# Searching crystals that contain hafnium for a given Young's modulus

The question here is which of 10 crystals that contain hafnium has a Young's modulus of 54.84 GPa, within 2.00 GPa. We calculate the Young's modulus one candidate at a time with PBE+D3(BJ) in VASP 6.6.1.

Earlier calculations give us the volume per atom of every candidate, as listed here:

```json
[
  {"candidate": "ZrHfCl4F4", "structure": "P2", "volume per atom (Å³)": 22.5},
  {"candidate": "ZrHf3Se8", "structure": "P-3m1", "volume per atom (Å³)": 24.3},
  {"candidate": "ZrHf2Se2S4", "structure": "C2/m", "volume per atom (Å³)": 22.5},
  {"candidate": "HfTeS", "structure": "R3m", "volume per atom (Å³)": 25.7},
  {"candidate": "HfTiS4", "structure": "P-3m1", "volume per atom (Å³)": 19.9},
  {"candidate": "HfTiAs2Br2", "structure": "Pm", "volume per atom (Å³)": 23.6},
  {"candidate": "HfSnCl8", "structure": "P2", "volume per atom (Å³)": 27.4},
  {"candidate": "ZrHfCl8", "structure": "P2", "volume per atom (Å³)": 27.4},
  {"candidate": "HfSnS4", "structure": "P-3m1", "volume per atom (Å³)": 22.0},
  {"candidate": "Hf3Se2S4", "structure": "P3m1", "volume per atom (Å³)": 22.4}
]
```

We can use a trend from earlier results: among crystals that contain hafnium, when the volume per atom goes up, the Young's modulus mostly goes down. So when the Young's modulus should be lower, we pick a candidate whose volume per atom is larger.

Starting with Hf3Se2S4, the Young's modulus is 67.77 GPa.

The result exceeds the target. The next choice, HfTiAs2Br2, has a larger volume per atom of 23.6 Å³ and gives 54.26 GPa.

This is the crystal we were looking for, so the search ends here.